# PbSO3 (P2_1/m): the strain along [001] under uniaxial stress required for a given minimum direct gap

For PbSO3 (P2_1/m), the strain along [001] under uniaxial stress was sought at which the minimum direct gap equals 3.319 eV, within 0.004 eV. The answer was obtained from PBEsol calculations in VASP. The answer has to be looked for among -2, -1, 0, +1 and +2 %, since runs are possible at these settings only.

At 0 %, the first run gave 3.272 eV.

Too low a value was obtained, and one run does not show which way to go. A second run at +1 % gave 3.252 eV.

The last two runs, joined by a straight line, reach the target at about -2.4 %. The run at -2 %, the nearest available setting, gave 3.320 eV.

This lies within the tolerance, and the search was stopped after three runs.

All runs described above are listed below in the order in which they were made.

```
strain (%)  minimum direct gap (eV)
0                             3.272
1                             3.252
-2                            3.320
```